This brief records a search for the pressure that brings the lattice parameter a of AgBr (rock salt) to 5.74 Å, to within 0.01 Å, using GFN1-xTB as implemented in tblite 0.8.0. The admissible settings are limited to 0, 1, 2 and 4 GPa.

The first run, at 0 GPa, gives 5.86 Å. At this stage the result is too high. It is known that pressure usually shortens the lattice parameters. The search therefore moves to 1 GPa, where the value is 5.82 Å. Moving further in the same direction, the next run is made at 4 GPa, with the result 5.74 Å. With this result inside the tolerance, the search stops.